## Finding a wanted band gap among crystals that contain fluorine

The question is which of 12 crystals that contain fluorine has a band gap of 7.95 eV, within 0.30 eV. I calculated the band gap for one candidate at a time, with r2SCAN+D3(BJ) in VASP. Before these calculations, the structures were relaxed with r2SCAN. Each candidate's mean atomic mass is already available. I list them below.

```
candidate,mean atomic mass (u)
RbCaCO3F (P-6m2),29
CsSbF6 (R-3),46
CaF2 (Pnma),26
NaAsNF (R3m),33
CaF2 (Pnnm),26
RbCdCO3F (P-6m2),40
K2CuF4 (P2_1/c),31
Cs2InAgCl2F4 (I4/mmm),64
Na2CuF4 (P2_1/c),27
Ag2F (CdI2 type),78
CaF2 (rutile),26
MgF2 (rutile),21
```

Earlier results tell us something about crystals that contain fluorine. When the mean atomic mass is higher, the band gap is mostly smaller. I relied on that.

The first candidate is RbCaCO3F. Its band gap comes out as 4.96 eV.

The value is too low. Next came MgF2, with a lower mean atomic mass of 21 u. That gives 8.11 eV.

That matches the target of 7.95 eV. The search ends with this crystal, after two runs.